**Finding the biaxial strain in the (0001) plane that gives GaAlP2 (R3m) the band gap we want**

Here we're looking for the biaxial strain in the (0001) plane that gives GaAlP2 (R3m) a band gap of 0.962 eV, within 0.020 eV. The calculations are done with LDA in CP2K 2026.2. We can only run it at 0, +1.2, +2.4 and +3.6 %, so those are the settings to pick from.

We start at 0 % and get 1.444 eV. Here the first run already used the outermost setting and landed too high. With only one side left to try, we take +2.4 %, and the result is 1.222 eV. The last step went the right way but not far enough, so we go further, to +3.6 %. That gives 0.959 eV. That's within the tolerance of the target, so we can stop here. To hit 0.962 eV exactly, interpolation between the runs suggests about +3.59 %.